Share of As replaced by Sb as a control on the density of GaAs (zinc blende)

I sought the share of As replaced by Sb at which the density of GaAs (zinc blende) comes to 5.33 g/cm³ with a tolerance of 0.01 g/cm³, running MACE-MPA-0 calculations in MACE 0.3.16 at several settings. Calculations are available only at the following settings: 0, 25, 50, 75 and 100 %.

The first run, at 50 %, gives 5.22 g/cm³. The value is below the target, and a single run does not show which way to go. A second calculation at 75 % gives 5.28 g/cm³. Drawing a straight line through the two most recent points, I expect the target at about 96 %. The nearest setting I can use is 100 %, giving 5.33 g/cm³. This lies within the tolerance of the target, so I end the search here, after three runs.